# The density of crystals of space group R-3m and the choice of a candidate

Which of 8 crystals of space group R-3m has a density of 7.6 g/cm³, within 0.3 g/cm³? The density is calculated with PBEsol in VASP, one candidate at a time. Each candidate's mean atomic mass is known beforehand and given in the table.

| candidate | mean atomic mass (u) |
|---|---|
| Sc | 45 |
| VWC2 | 65 |
| LiAuBr2 | 91 |
| TlBiSe2 | 143 |
| ScAlH6 | 10 |
| ScTlH6 | 32 |
| Tl2SbP3 | 104 |
| AlPt | 111 |

Previous calculations on crystals of space group R-3m show a tendency for the density to be higher when the mean atomic mass is higher, and this informs the selection.

The search begins with ScAlH6. Its density is calculated as 2.2 g/cm³.

As the value is below the target, LiAuBr2 is tried next, having a higher mean atomic mass (91 u). It yields 6.9 g/cm³.

Drawing a straight line through the two latest results gives a mean atomic mass of about 103 u. Tl2SbP3, with 104 u, is closest among those left and yields 8.1 g/cm³.

The search ends here without a match. On the results so far and the rule guiding the search, the sought crystal should have a mean atomic mass between 91 u and 104 u, but none of the untried candidates falls in that range. The nearest result was that of Tl2SbP3, at 8.1 g/cm³.